The question is which of 12 crystals that contain nitrogen has a mean nearest-neighbour distance of 2.269 Å within 0.010 Å. To answer it, we calculate the mean nearest-neighbour distance with r2SCAN+SOC in the unnamed plane-wave code, taking the candidates one by one.

As a guide, the following table gives the known mean atomic mass of each candidate.

```
candidate	mean atomic mass (u)
Ca6SiBiN2 (Fm-3m)	50.55
V6CN2 (P-31m)	38.41
ZnSnN2 (Pna2_1)	53.03
TaNb5N6 (P-6m2)	60.79
InN (zinc blende)	64.41
Ta2Nb2CN (P3m1)	95.62
In2AsN (R3m)	79.64
ScGa3N4 (P-43m)	38.77
ZrHfN2 (R-3m)	74.43
Ga3AlN4 (P3m1)	36.52
VMoN (Imma)	53.63
ZrHfN2 (P-6m2)	74.43
```

For crystals that contain nitrogen, earlier results suggest that the mean atomic mass and the mean nearest-neighbour distance tend to rise together: a higher mean atomic mass mostly comes with a larger mean nearest-neighbour distance. This helps us choose among the candidates.

For the first candidate, V6CN2, the mean nearest-neighbour distance comes to 1.987 Å. Since the value is too low, the search turns to a higher mean atomic mass, choosing InN (64.41 u). It gives 2.164 Å. The straight line through the two most recent results reaches the target at a mean atomic mass of about 79.83 u. Choosing the nearest remaining crystal, In2AsN with 79.64 u, we find 2.296 Å. Since the result is too high, ZrHfN2 (R-3m) comes next. Its mean atomic mass of 74.43 u is lower. The calculation gives 2.261 Å. The result lies close enough to the target of 2.269 Å, and this crystal is therefore the one sought.